### Choosing among crystals of space group R-3m by their densities of states near the Fermi level

Among 14 crystals of space group R-3m, we look for one with a density of states near the Fermi level within 0.04 states/eV per atom of 1.18 states/eV per atom. Calculations with HSE06 in the unnamed code are run for one candidate at a time. These calculations use structures that had already been relaxed with r2SCAN.

For all candidates, the mean atomic mass is known in advance:

\begin{tabular}{lr}
\hline
candidate & mean atomic mass (u) \\
\hline
Hf2Al3Pd & 91 \\
CuAuO2 & 73 \\
YZrN2 & 52 \\
Zr3NbC2N2 & 52 \\
Ru & 101 \\
Sb3Te2 & 124 \\
Pt3Ru2 & 157 \\
Sc3S2 & 40 \\
Pt & 195 \\
Pd & 106 \\
Sc4GaPt3 & 104 \\
Sc2AsTe & 73 \\
TiNbC2 & 41 \\
Sc2PSe & 50 \\
\hline
\end{tabular}

Among crystals of space group R-3m, a higher mean atomic mass mostly goes with a higher density of states near the Fermi level, according to earlier results. We use this to choose the next candidate.

1. The search starts with Sc3S2, which gives 0.59 states/eV per atom.
2. This is too low, so the next candidate should have a higher mean atomic mass: Sc4GaPt3, with 104 u. It gives 0.40 states/eV per atom.
3. For Sc4GaPt3, the value went the wrong way, contrary to the rule of thumb. The mean atomic mass clearly does not decide everything, and we go on. To bring the value up, we pick a crystal whose mean atomic mass is higher: Pt, at 195 u. The result is 1.19 states/eV per atom.

Since this result lies within the tolerance, this crystal is the one sought.